Using PBEsol in VASP, we searched for the biaxial strain in the (0001) plane at which InAg3Au (R3m) has a density of 12.01 g/cm³, within 0.04 g/cm³. Only -3, -1.5, 0, +1.5 and +3 % are available as settings for the runs.

A first calculation at 0 % yields 11.80 g/cm³. It is known that stretching a crystal usually lowers its density. The result so far was too low, so the next setting was -1.5 %. This gave 11.99 g/cm³. This lies within the tolerance, which ends the search after two runs.